Task: find the thickness of a film with (11-20) faces at which the ionisation energy of Al4BiSbAs2 (R3m) reaches 4.88 eV, within 0.02 eV. Each run calculates the ionisation energy with PBE in the unnamed code. The available settings are 4.3, 6.4, 8.5 and 10.7 Å. Runs at other settings are not possible.

At 10.7 Å, the first calculation gives 4.69 eV. The first run used an end of the available range and gave a value below the target. Only settings on one side remain, so 6.4 Å is run next. It gives 4.88 eV. That is close enough to 4.88 eV, and no further runs are made.